We want to find the strain along [0001] under uniaxial stress that brings the volume per atom of MgZn3O4 (P3m1) to 11.845 Å³, with a tolerance of 0.009 Å³, using PET-MAD-S 1.6 calculations in UPET. Runs are available only at -2, -1, 0, +1 and +2 %, and no intermediate settings may be used.

The first run, at -2 %, gives 11.714 Å³. So far the value is too low. Since stretching a crystal usually gives it more volume, the next setting should lie on the side that corrects this, and we therefore try 0 %, which gives 11.799 Å³. If the last two results are joined by a straight line, the target falls at about +1.1 %. We calculate at +1 %, the available setting nearest to it, and get 11.845 Å³. This is within the tolerance of the target, so the search ends here.